This workflow looks for the biaxial strain in the (0001) plane that brings the density of Mg3Au (P6_3/mmc) to 5.407 g/cm³, with a tolerance of 0.010 g/cm³. The calculations use PBE in VASP. Runs are available only at the following settings: -1.6, -0.8, 0, +0.8 and +1.6 %.

At 0 %, the first calculation gives 5.478 g/cm³. The current result is too high. Since stretching a crystal usually lowers its density, the next setting is chosen on the side that corrects this, which is +1.6 %. It gives 5.336 g/cm³.

The last two results define a straight line that reaches the target at about +0.80 %. Since the closest setting available is +0.8 %, the next run uses it and gives 5.407 g/cm³. With this result inside the tolerance, the workflow stops, having used three runs in total.